To find a mean nearest-neighbour distance of 2.67 Å, within 0.01 Å, among 10 crystals that contain platinum, we calculate the mean nearest-neighbour distance of single candidates in turn, with r2SCAN in the unnamed code.

We start from the mean atomic mass of the candidates, known in advance and given in the following table.

| candidate | mean atomic mass (u) |
|---|---|
| CuPt (I4_1/amd) | 129.3 |
| YPt2Ge2 (P4/nmm) | 124.9 |
| Sr2TiPtO6 (I4/m) | 51.4 |
| Ti2PtMoSi4 (Pm) | 62.4 |
| PtGeAs (half-Heusler) | 114.2 |
| Ti2AlPt (P4/mmm) | 79.4 |
| PtRu (CsCl type) | 148.1 |
| HfPtSi2 (Pmn2_1) | 107.4 |
| Al4CuPt (I422) | 61.1 |
| CsRbPtCl6 (F-43m) | 69.6 |

A useful guide comes from earlier results for crystals that contain platinum. Those with a higher mean atomic mass mostly have a larger mean nearest-neighbour distance, so we pick candidates with this in mind.

Our first candidate, PtGeAs, has a mean nearest-neighbour distance of 2.63 Å.

The result is below the target. We therefore try YPt2Ge2, with a higher mean atomic mass of 124.9 u, and obtain 2.62 Å.

Here the rule of thumb fails: the result for YPt2Ge2 moved away from the target. The mean atomic mass alone does not fix the outcome, and we keep searching. Since we are below the target, we choose a crystal with a higher mean atomic mass. CuPt, at 129.3 u, gives 2.67 Å.

This crystal meets the requirement, which completes the search.